At which strain along [0001] under uniaxial stress does the volume per atom of SiO2 (P3_121) come to 12.50 Å³, within 0.02 Å³? Calculations with PBE in SIESTA 5.4.2 answer the question. The data set contains runs at -2, -1, 0, +1 and +2 % only.

At 0 %, the first calculation yields 12.56 Å³. The value so far is too high. Since stretching a crystal usually gives it more volume, the search moves to −1 %, which gives 12.49 Å³. With this result inside the tolerance, the search is complete. An interpolation between the runs places the exact value of 12.50 Å³ near −0.86 %.